The question here is what share of W replaced by Zr brings the lattice parameter c of W7Mo (P-4m2) to 5.0848 Å, within 0.0030 Å. Runs with LAK in VASP 6.6.1 are used to find it. Calculations exist at 0, 3.57, 7.14 and 14.29 %. Settings in between were not run.

Starting at 14.29 %, the calculation gives 5.1201 Å.
The first run used a setting at one end of the available range, and its value came out too high. Only settings on one side of it remain, so the next run uses 7.14 %. It gives 5.1005 Å.
Following a straight line through the two most recent runs, the target would be met at roughly 1.4 %. At 0 %, the nearest setting, the result is 5.0695 Å.
A straight line through the last two runs reaches the target at about 3.5 %. The nearest available setting is 3.57 %, which gives 5.0863 Å.
Since this falls within the tolerance, the search is complete.